We looked for a crystal with an effective electron mass of 0.126 mₑ, give or take 0.020 mₑ, among 9 crystals that contain gallium. Candidates were calculated one by one with TASK in VASP 6.6.1. Before these calculations, all structures had been relaxed with PBEsol.

From earlier calculations, the candidates have the following values of minimum direct gap:

```
candidate         minimum direct gap (eV)
GaAgHg2Te4 (I-4)                      0.4
GaAuS2 (I-42d)                        0.9
GaInCdTe4 (I-4)                       2.0
AgGaS2 (I-42d)                        2.3
CaGaInTe4 (I-4)                       1.6
LiGaHg2Te4 (I-4)                      1.3
NaGaS2 (I-42d)                        4.6
GaCuHg2Te4 (I-4)                      0.4
GaCuS2 (I-42d)                        1.9
```

Since earlier results for crystals that contain gallium show a larger minimum direct gap mostly going with a larger effective electron mass, the search follows that pattern when choosing candidates.

Starting with GaAgHg2Te4, we get 0.036 mₑ.

Since that is too low, we pick GaAuS2, whose minimum direct gap is larger at 0.9 eV. Its result is 0.135 mₑ.

That matches the target of 0.126 mₑ, so the search ends here.